TaAlCu (Amm2): pressure for a specified lattice parameter b

Goal: a lattice parameter b of 5.0004 Å for TaAlCu (Amm2), within 0.0030 Å, set by pressure. All runs are PBEsol calculations in the unnamed plane-wave code. The available settings are limited to 0, 2, 4 and 6 GPa. No other values can be run.

Starting at 0 GPa gives 5.0177 Å.

The current value is too high, and pressure usually shortens the lattice parameters. The search therefore moves to 2 GPa. The result there is 4.9988 Å.

With this result inside the tolerance, the search ends. It took two runs.